## Matching a set band gap within a group of crystals that contain oxygen

Among 15 crystals that contain oxygen, one with a band gap of 2.5 eV (tolerance 0.2 eV) is sought. Each candidate is calculated in turn with revPBE+D3(BJ) in CP2K 2026.2. The table lists the volume per atom of every candidate, as known from earlier calculations.

\begin{tabular}{lr}
\hline
candidate & volume per atom (Å³) \\
\hline
RbNaO (P4/nmm) & 22.620 \\
Hg2SnPbO5 (P3m1) & 15.876 \\
Hg2GeSnO5 (P3m1) & 14.416 \\
GaInO3 (R3c) & 11.362 \\
In2O (Pn-3m) & 21.994 \\
Si2GeSnO8 (Pmmm) & 9.396 \\
MgGeO3 (R-3) & 9.966 \\
Al2O3 (R-3c) & 8.450 \\
Mg2GeSnO6 (R3) & 10.745 \\
SnO2 (I4\_1/amd) & 14.240 \\
PbO (Pbcm) & 19.168 \\
KCaCO3F (P-6m2) & 14.693 \\
MgO2 (R-3m) & 10.345 \\
AlInO3 (P6\_3/mmc) & 11.007 \\
Ag2O (Pn-3m) & 17.994 \\
\hline
\end{tabular}

In earlier results for crystals that contain oxygen, volumes per atom and band gaps mostly move in opposite directions, a larger volume per atom going with a smaller band gap. This guides the choice.

1. The first candidate is SnO2, with a band gap of 1.1 eV.
2. Below the target, so a smaller volume per atom is needed: Mg2GeSnO6, at 10.745 Å³, gives 3.0 eV.
3. A straight line through the last two results puts the target at a volume per atom of about 11.665 Å³. Nearest among those left is GaInO3 (11.362 Å³), which gives 1.5 eV.
4. Too low. Next is AlInO3, whose volume per atom is smaller (11.007 Å³). Result: 2.3 eV.

This matches 2.5 eV within the tolerance, so this crystal is the one looked for.